Question: which of 11 crystals that contain indium reaches a minimum direct gap of 3.349 eV, within 0.100 eV? I compute candidates one by one using HSEsol in the unnamed code. All calculations start from structures relaxed with r2SCAN. For guidance, here is the mean atomic mass of each candidate, known beforehand.

| candidate | mean atomic mass (u) |
|---|---|
| GaIn2Sb3 (I-4m2) | 110.77 |
| AlInCu2O4 (P-3m1) | 41.61 |
| GaIn2As3 (I-4m2) | 87.35 |
| YSc2InN4 (I-4m2) | 43.71 |
| ScAl2InN4 (P4/mmm) | 33.72 |
| MgIn2O4 (spinel) | 45.42 |
| AlIn2N3 (C2/m) | 49.77 |
| GaIn5N6 (P31m) | 60.66 |
| Al3InSb2P2 (R3m) | 62.65 |
| GaInCu2O4 (P-3m1) | 46.95 |
| ScInCu2O4 (P-3m1) | 43.86 |

Within crystals that contain indium, earlier results link a higher mean atomic mass to a smaller minimum direct gap in most cases. I let this steer the search.

I start with GaIn2Sb3, which gives 0.185 eV. Too low. I pick GaInCu2O4, with a lower mean atomic mass of 46.95 u, and get 2.954 eV. Fitting a straight line to the last two results gives a mean atomic mass of about 37.85 u. The nearest candidate left is AlInCu2O4, at 41.61 u, which gives 3.298 eV. This meets the target: AlInCu2O4, with 3.298 eV. I needed three runs.